The task is to find the strain along [100] under uniaxial stress that gives SnO2 (rutile) a uniaxial stress of 2.4 GPa. The result may differ from the target by 0.2 GPa. Each run uses MACE-MPA-0 in MACE. The only settings that can be computed are -2, -1, +1 and +2 %.

We begin with a run at −1 %. This gives −1.2 GPa. At this point the value is too low. The relevant fact is that more stretching needs more tensile stress. This points to +2 % as the next setting. The run gives 2.5 GPa. The result lies within the tolerance. The search took two runs in total. If we interpolate between the runs, exactly 2.4 GPa corresponds to about +1.92 %.